We now use VASP 6.6.1 and PBE to find out at what shear strain between [1-100] and [0001] the mean nearest-neighbour distance of Ni6Pd (R-3) comes to 2.4871 Å, allowing a tolerance of 0.0006 Å. Only the following settings are available for the runs: 0, +0.75, +1.5 and +2.25 %.

At +1.5 %, the first run comes out at 2.4799 Å.
That is too low, and a single run cannot tell us which way to go, so we make a second run at 0 %. It gives 2.4872 Å.
This is near enough to 2.4871 Å, so we stop after two runs.